At which strain along [010] under uniaxial stress does the density of TaNb2Al7Co2 (Cm) come to 6.35 g/cm³, within 0.01 g/cm³? Calculations with PBEsol, run in VASP, are used to answer this. Only the settings -1.5, -0.75, 0, +0.75 and +1.5 % can be used for runs.

A first run at +0.75 % gives 6.29 g/cm³. So far the result is too low. It is known that stretching a crystal usually lowers its density. The next setting was therefore 0 %, which gave 6.32 g/cm³.

A straight line through the two latest results meets the target at about -0.75 %. The setting -0.75 % is taken as nearest and gives 6.35 g/cm³. The target is reached within the tolerance, and the search is stopped.